**The biaxial strain in the (0001) plane at which Ti5Al2C3 (R-3m) reaches a chosen density**

We look for the biaxial strain in the (0001) plane that brings the density of Ti5Al2C3 (R-3m) to 4.19 g/cm³, allowing a deviation of 0.02 g/cm³. The runs are r2SCAN calculations carried out in VASP. Calculations are available only at -1.5, 0, +1.5 and +3 %, so the answer has to be chosen from among these settings.

The search opens with a run at +1.5 %, which gives 4.06 g/cm³. As the value we have is too low, we use the fact that stretching a crystal usually lowers its density to decide where to go next. This points to -1.5 %, for which the calculation gives 4.25 g/cm³. A linear estimate based on the last two runs gives about -0.6 %. The nearest possible setting, 0 %, yields 4.15 g/cm³. Since no further setting lies between -1.5 % and 0 %, and neither of their results is within the tolerance of the target, no setting satisfies the condition. The closest is 0 %, which gives 4.15 g/cm³. Linear interpolation between the two results suggests that 4.19 g/cm³ would be met at about -0.6 %.